Which of 10 crystals of space group C2/c that contain oxygen has a minimum direct gap of 7.89 eV, within 0.20 eV? Candidates are calculated one by one, using r2SCAN in GPAW. All structures were first relaxed at the PBEsol level. The candidates and their known mean atomic masses are listed below.

<table>
<tr><th>candidate</th><th>mean atomic mass (u)</th></tr>
<tr><td>SnO2</td><td>50</td></tr>
<tr><td>Ba2HgO3</td><td>87</td></tr>
<tr><td>CO2</td><td>15</td></tr>
<tr><td>SiO2</td><td>20</td></tr>
<tr><td>Ba2ZnO3</td><td>65</td></tr>
<tr><td>Cu2PbO2</td><td>73</td></tr>
<tr><td>Cu2GeO2</td><td>46</td></tr>
<tr><td>NaVO3</td><td>24</td></tr>
<tr><td>TiGe2O6</td><td>32</td></tr>
<tr><td>TaAlO4</td><td>45</td></tr>
</table>

Earlier results for crystals of space group C2/c that contain oxygen show that those with a higher mean atomic mass mostly have a smaller minimum direct gap. This guides the choice of candidates.

Starting with TaAlO4, the minimum direct gap comes out at 3.84 eV. The value falls short of the target. We therefore moved to CO2, whose mean atomic mass is lower at 15 u, and obtained 7.91 eV. The search is complete after two runs: CO2, with a value of 7.91 eV.